The task here is to find the biaxial strain in the (0001) plane at which Ga3InSe3S (P3m1) has a strain normal to the plane of 0.99 %, allowing 0.09 % either way. The calculations use PET-MAD-S 1.6+D3(BJ) in UPET. For this question, I am limited to -1.6, -0.8, +0.8 and +1.6 %.

I begin at +1.6 %, which gives -0.88 %. My result is too low at this point. Since a crystal that is stretched in a plane usually gets thinner across it, the next setting should be +0.8 %. It gives -0.40 %. If I draw a straight line through the last two results, it meets the target near -1.52 %. I run the closest available setting, -1.6 %, and obtain 0.94 %. That is close enough to the target of 0.99 %, and I stop after three runs.